## Which of the crystals of space group Cm has the minimum optical phonon frequency we want

The goal: among 13 crystals of space group Cm, find a minimum optical phonon frequency of 30 cm⁻¹. Within 2 cm⁻¹ is fine. The minimum optical phonon frequency comes from SevenNet-0, run in SevenNet, candidate by candidate.

We already know the bulk modulus of each candidate from earlier calculations. Here they are.

```
candidate,bulk modulus (GPa)
Al3Ga3In2N8,174.5
K3TaNb2O9,118.8
Zn3CdO4,121.6
HfTiNb2Si8,143.8
Cd7HgS8,51.3
YAlGa2O6,137.5
Zn2CuO3,128.3
Ga4InSb2P3,51.6
LuScTa2O8,151.2
Sc2SiGeO7,142.7
MgSn4Se2S3,44.6
YSc2InO6,127.6
NiCu2Ir,189.0
```

Here is a useful trend. Among crystals of space group Cm, when the bulk modulus is higher, the minimum optical phonon frequency is mostly higher too. Earlier results show this. We follow it.

We start with Al3Ga3In2N8. Its minimum optical phonon frequency comes out at 84 cm⁻¹. Above target. Next is Ga4InSb2P3, whose bulk modulus is lower, at 51.6 GPa. We get 46 cm⁻¹. That's above the target. We go for a lower bulk modulus: MgSn4Se2S3, with 44.6 GPa. Result: 24 cm⁻¹. Below target. Next is Cd7HgS8, whose bulk modulus is higher, at 51.3 GPa. We get 31 cm⁻¹. That matches 30 cm⁻¹. This is the one. It took four runs.